## Pressure as a control on the volume per atom of MoSe2 (P6_3/mmc)

The aim is to find the pressure at which MoSe2 (P6_3/mmc) attains a volume per atom of 19.19 Å³, to within 0.04 Å³. Calculations with LDA in SIESTA 5.4.2 provide the answer. Runs are available at 0, 1, 2 and 3 GPa and at no other settings.

We begin at 3 GPa and obtain 18.68 Å³. The current result is too low, and pressure lowers the volume per atom. The next run therefore uses 1 GPa and yields 19.21 Å³. This meets the target of 19.19 Å³ within the tolerance, so no further runs are needed.